# Looking among crystals that contain calcium for one with the wanted static permittivity

Using PBE in Quantum ESPRESSO, the static permittivity of 12 crystals that contain calcium is calculated one at a time until one comes to 13, within 1.

For reference, these are the band gaps of the candidates, known from earlier calculations:

| candidate | band gap (eV) |
|---|---|
| CaCl2 (fluorite) | 4.876 |
| CaClF (P4/nmm) | 5.663 |
| CaCl2 (Pnnm) | 5.344 |
| CaMg2Sb2 (P-3m1) | 0.813 |
| CaHClO (P6_3mc) | 5.282 |
| CaS (rock salt) | 2.383 |
| Sr3CaF8 (Pm-3m) | 6.752 |
| SrCaF4 (P4/mmm) | 6.805 |
| CaMgAsI (Pmm2) | 1.062 |
| CaMg2As2 (P-3m1) | 1.255 |
| CaBe2CS (P3m1) | 1.235 |
| CaLiInF6 (P-31c) | 5.500 |

The choice was guided by earlier results for crystals that contain calcium, where those with a larger band gap mostly had a lower static permittivity. The first candidate was CaCl2 (fluorite), with a static permittivity of 11. Too low, so the search moved to a smaller band gap. The next candidate, CaS with 2.383 eV, gave 12. That matches the target of 13 within the tolerance, so this is the crystal I was looking for. It took two runs to find it.